TiSiC2 (R3m): setting the band gap by strain along [0001] under uniaxial stress

The question is which strain along [0001] under uniaxial stress brings the band gap of TiSiC2 (R3m) to 1.210 eV, within 0.006 eV. Calculations with PBEsol in Quantum ESPRESSO answer it. The available settings are 0, +1.2, +2.4 and +3.6 %. No others can be run.

Starting at 0 % yields 1.232 eV. The first setting lay at the edge of the range. The resulting value was too high. The search could only continue in one direction. It continued with +2.4 %. The value there is 1.181 eV. The linear estimate from the last two runs is about +1.0 %. The closest setting on offer is +1.2 %. The result is 1.208 eV. This is close enough to 1.210 eV. The search is complete.

For reference, each run from the steps above is listed here in sequence.

```
strain (%)  band gap (eV)
0                   1.232
2.4                 1.181
1.2                 1.208
```